## Which of the crystals that contain vanadium has the required density of states near the Fermi level

This search goes through 15 crystals that contain vanadium one at a time, calculating the density of states near the Fermi level with PBE in GPAW, until one reaches 0.329 states/eV per atom within 0.040 states/eV per atom. Earlier calculations give the mean nearest-neighbour distance of each candidate:

```
candidate,structure,mean nearest-neighbour distance (Å)
TaV,R-3m,2.82
VNiIr2Si4,P4/mmm,2.53
V2O5,I4/mmm,1.80
Ta2VC3,I4/mmm,2.15
VIr3,Cu3Au type,2.71
V3Pt,Pm-3n,2.48
NbVSiC,R3m,2.23
VCo2Sn,Heusler,2.61
VGa2,P6/mmm,2.58
HfV3Si4,Pm,2.47
V2CN,P4/mmm,2.07
VWC,Pmn2_1,2.05
VWN2,P-6m2,2.13
TaVC,P3m1,2.10
HfVB2,P4/mmm,2.29
```

The choice is guided by earlier results for crystals that contain vanadium: in these, a larger mean nearest-neighbour distance usually comes with a higher density of states near the Fermi level. First up is Ta2VC3: its density of states near the Fermi level comes out at 0.408 states/eV per atom. Too high. A smaller mean nearest-neighbour distance should help, so TaVC (2.10 Å) comes next, giving 0.387 states/eV per atom. Above the target, hence a smaller mean nearest-neighbour distance: VWC, with 2.05 Å, gives 0.540 states/eV per atom. The rule of thumb fails for VWC, whose result moved away from the target. Clearly the mean nearest-neighbour distance is not the whole story, and the search continues. With the result too high, V2O5 is selected for its smaller mean nearest-neighbour distance (1.80 Å). Its calculated value is 0.314 states/eV per atom. This meets the target of 0.329 states/eV per atom, so it is the crystal in question.